### Picking a crystal with a given density from crystals of four elements

This search goes through 12 crystals of four elements to find one with a density of 13.0 g/cm³, within 0.3 g/cm³. The density is calculated for one candidate at a time, using LDA in VASP.

We already have the mean atomic mass for each candidate, so we list it here:

```
candidate    structure  mean atomic mass (u)
TaNbWC3           P3m1                  82.3
Sr2LaTiO6        Fm-3m                  45.8
Al4Ir2Ru2Mo       P3m1                  87.8
Cd3Sn2TeSe4       I4mm                 101.8
K2PtSeS           Pmmm                  76.9
Mg6Te3SeS2          Cm                  56.0
GaInSbN           P3m1                  80.1
TaAlCoPt          P4mm                 115.5
GaInAsP             Pm                  72.6
Sc2AlGa2N5         R3m                  32.6
Zr2HfWF12         R-3m                  48.3
Hf5TaSi2C4       P-3m1                  98.1
```

For crystals of four elements, earlier results suggest that the mean atomic mass and the density tend to rise together: a higher mean atomic mass mostly means a higher density. That guides which candidate to try.

Starting with Sc2AlGa2N5, we get 5.6 g/cm³.

Since that falls short, we go for a higher mean atomic mass. TaNbWC3, with a mean atomic mass of 82.3 u, gives 12.9 g/cm³.

So this crystal matches within the tolerance, and the search stops here.